For Hf2SiGeO8 (I-4), the pressure giving a mean nearest-neighbour distance of 1.7801 Å, within 0.0010 Å, was sought. The runs used MACE-MPA-0 in MACE. Runs were available for 0, 3, 6 and 12 GPa, and only for these.

The first run, at 3 GPa, gave 1.7952 Å.

It is known that pressure usually brings the atoms closer together. With the value too high, 12 GPa was chosen next and gave 1.7801 Å.

This lay close enough to 1.7801 Å, and the search was ended after two runs.